## Strain along [111] under uniaxial stress needed for Al3Co (Cu3Au type) to reach a target uniaxial stress

The task was to find the strain along [111] under uniaxial stress at which the uniaxial stress of Al3Co (Cu3Au type) reached -2.4 GPa, within 0.5 GPa. This was determined with LDA calculations in SIESTA 5.4.2. Runs were restricted to -2.4, -1.2, +1.2 and +2.4 %.

The first run, at +1.2 %, gave 2.2 GPa.

Because more stretching needs more tensile stress, and because the value so far was too high, the search continued with -1.2 %. This run gave -2.5 GPa.

The tolerance was met, and the search ended here.

Interpolated between the runs, exactly -2.4 GPa would have been reached at about -1.15 %.